Which of 10 crystals that contain arsenic has an effective electron mass of 0.36 mₑ, within 0.05 mₑ? To find out, we calculate the effective electron mass with LAK in VASP, one candidate at a time. The structures themselves come from an earlier relaxation with PBEsol, not from the method used for the properties.

Earlier calculations already give the band gap of each candidate, as listed in the following table.

```
candidate,band gap (eV)
In5As3P2 (Imm2),0.970
LaAs3O8 (Cm),2.703
Ga3In4AsP6 (R3m),1.067
NaLiAsPN4 (I-4),4.871
Ga3As2P (P6_3mc),1.542
In4As3P (R3m),0.784
AlIn6As2P5 (R3m),1.358
YAs3O8 (Cm),1.818
Ga2In3As3P2 (Imm2),1.064
AlIn2AsP2 (I-4m2),1.919
```

For crystals that contain arsenic, earlier results show that the band gap and the effective electron mass mostly rise together, so that a larger band gap goes with a larger effective electron mass. We used this trend to pick the next candidate.

First we calculate LaAs3O8, which gives 1.36 mₑ. The result is above the target. Following the rule of thumb, we turn to a smaller band gap and try In4As3P (0.784 eV), which gives 0.06 mₑ. A linear estimate from the last two results points to a band gap of roughly 1.227 eV. Among the crystals not yet calculated, AlIn6As2P5 is nearest at 1.358 eV, and we obtain 0.11 mₑ. Since we are below the target, we look for a larger band gap. For AlIn2AsP2 it is 1.919 eV, and the result is 0.15 mₑ. In all, four runs were made. Read together with the rule behind the search, their results put the band gap of the wanted crystal between 1.919 eV and 2.703 eV. No remaining candidate has a band gap in that range, so the search ends without a result. The closest was AlIn2AsP2, at 0.15 mₑ.